A survey of crystals of space group C2/m in search of a wanted minimum direct gap

The task is to pick, from 12 crystals of space group C2/m, a crystal with a minimum direct gap of 0.351 eV within 0.080 eV. We calculate the minimum direct gap with WC in FLEUR MaX-R8.1, one candidate at a time. These calculations start from structures previously relaxed with r2SCAN.

The following table gives the known mean atomic mass for every candidate.

<table>
<tr><th>candidate</th><th>mean atomic mass (u)</th></tr>
<tr><td>YAlN2</td><td>36.0</td></tr>
<tr><td>Si3GeO8</td><td>23.7</td></tr>
<tr><td>Y2Sc2AlN5</td><td>36.5</td></tr>
<tr><td>Pb2SeS</td><td>131.4</td></tr>
<tr><td>In2O3</td><td>55.5</td></tr>
<tr><td>Sc2Al2InN5</td><td>32.9</td></tr>
<tr><td>V2Zn2O7</td><td>31.3</td></tr>
<tr><td>Sc2Ga2InN5</td><td>41.4</td></tr>
<tr><td>HfCdO3</td><td>67.8</td></tr>
<tr><td>InAlN2</td><td>42.5</td></tr>
<tr><td>CdPb3Se4</td><td>131.2</td></tr>
<tr><td>ScInN2</td><td>46.9</td></tr>
</table>

Earlier results help here. Among crystals of space group C2/m, those whose mean atomic mass is higher mostly have a minimum direct gap that is smaller, and this guides the choice.

Starting with ScInN2, we obtain 1.303 eV. The value lies above the target, so the next candidate should have a higher mean atomic mass. We choose HfCdO3 (67.8 u) and obtain 2.855 eV. The result for HfCdO3 moved away from the target, against the rule of thumb, so the mean atomic mass is evidently not all that matters. Since the result is too high, we move to Pb2SeS, whose mean atomic mass of 131.4 u is higher. Its result is 0.310 eV. It matches the target of 0.351 eV, and the search stops with this crystal.